This search goes through 10 crystals that contain strontium to find one with a Young's modulus of 116.3 GPa within 8.0 GPa. Candidates are calculated one by one using PBEsol in the unnamed plane-wave code.

The table below lists the formation energy of each candidate, taken from earlier calculations.

```
candidate                  formation energy (eV/atom)
SrAl3Ge3Pb2H3 (R3)                            -0.0829
SrHfO3 (cubic perovskite)                     -3.3794
BaSrHfTiO6 (Pmm2)                             -3.3145
Sr3BPO3 (P6_3/mmc)                            -2.3878
SrPb3O4 (Pm-3m)                               -1.4456
SrZn2Ag (P4/mmm)                              -0.0612
SrPt6B2 (P6/mmm)                              -0.5329
SrCaO2 (P-3m1)                                -2.7988
SrZrAl2O6 (P4/mmm)                            -3.0259
BaSrRh4Ge4 (C2/m)                             -0.7803
```

Earlier results for crystals that contain strontium show that those with a higher formation energy mostly have a lower Young's modulus. We use this to guide the choice. Our first candidate, SrAl3Ge3Pb2H3, gives a Young's modulus of 41.2 GPa. That is too low, so we move to a crystal with a lower formation energy: SrPb3O4, at -1.4456 eV/atom. It gives 114.3 GPa. This crystal meets the target of 116.3 GPa within the tolerance, so we stop after two runs.